Searching among crystals of space group C2/m for a target transverse speed of sound

Using UPET 0.3.1 with PET-MAD-S 1.6, we calculate the transverse speed of sound of one candidate at a time until one of the 12 crystals of space group C2/m comes within 0.10 km/s of 3.20 km/s. For each candidate, the volume per atom is known from previous calculations. We list these values first.

\begin{tabular}{lr}
\hline
candidate & volume per atom (Å³) \\
\hline
SiGePb2O8 & 11.190 \\
Ta2I & 21.435 \\
BaW2Se6 & 28.833 \\
HfTa4C5 & 11.327 \\
Mg3SbAs & 23.695 \\
In2BiSbTe4 & 33.167 \\
Sn6Te3Se2S & 29.402 \\
TiNbCN & 10.520 \\
YSc5N6 & 11.854 \\
Hg2Sn2Te3Se & 29.219 \\
Ge3SnS4 & 21.477 \\
Cu3AuSn4 & 19.758 \\
\hline
\end{tabular}

For crystals of space group C2/m, earlier results give a useful rule: the volume per atom and the transverse speed of sound mostly move in opposite directions, so a larger volume per atom points to a lower transverse speed of sound. We let this guide the search.

Our first calculation is for TiNbCN, with a result of 4.81 km/s. Since we are above the target, we move to a larger volume per atom. The candidate is Cu3AuSn4 (19.758 Å³), and it gives 1.75 km/s. The result is below the target, so the next candidate should have a smaller volume per atom. We take SiGePb2O8, whose volume per atom is 11.190 Å³, and get 3.19 km/s. This crystal meets the target of 3.20 km/s within the tolerance, so it is the one we were looking for. The search took three runs.